Here is the search for a gap between filled and empty levels of 0.97 eV, within 0.07 eV, among 9 phosphorus-doped crystals that contain nitrogen. Each candidate was calculated in turn with PBE in VASP.

From calculations done before, the distance to the site's neighbours of each candidate is as follows:

| candidate | crystal structure | defect | mean distance to neighbours (Å) |
|---|---|---|---|
| AlN | wurtzite | P-doped, cell of 36 atoms | 2.212 |
| Ta3Al3N8 | R-3m | P-doped, cell of 28 atoms | 2.315 |
| Al2GaN3 | P3m1 | P-doped, cell of 48 atoms | 2.184 |
| InAlN2 | Cm | P-doped, cell of 36 atoms | 2.357 |
| GaInN2 | P3m1 | P-doped, cell of 36 atoms | 2.352 |
| Ga2InN3 | P3m1 | P-doped, cell of 36 atoms | 2.284 |
| AlGa4InN6 | P3m1 | P-doped, cell of 48 atoms | 2.209 |
| YN | rock salt | P-doped, cell of 32 atoms | 2.615 |
| Al2Ga3InN6 | Cm | P-doped, cell of 24 atoms | 2.284 |

The guide here was a trend from earlier results for phosphorus-doped crystals that contain nitrogen, in which a larger distance to the site's neighbours mostly comes with a smaller gap between filled and empty levels. First up was P-doped Al2GaN3, with a result of 1.68 eV. The value was above the target. Going to a larger distance to the site's neighbours meant P-doped Al2Ga3InN6, at 2.284 Å, which gave 0.94 eV. That matches the target of 0.97 eV, so the search among the crystals ended here after two runs.